Choosing the biaxial strain in the (10-10) plane that gives TiSi3O8 (P3m1) a target mean nearest-neighbour distance

Problem: at which biaxial strain in the (10-10) plane does the mean nearest-neighbour distance of TiSi3O8 (P3m1) reach 1.622 Å, within 0.001 Å? We answer this with r2SCAN calculations in VASP 6.6.1. Calculations are available only at the following settings: 0, +1.5, +3 and +4.5 %.

A first calculation at +3 % returns 1.637 Å. The value so far is too high. Because stretching a crystal usually moves its atoms apart, the next setting should lie on the side this indicates, so we try +1.5 %. It gives 1.631 Å. Fitting a straight line to the last two results puts the target at roughly −0.7 %. Running at 0 %, the nearest setting, gives 1.623 Å. That value lies close enough to the target of 1.622 Å, and the search stops after three runs.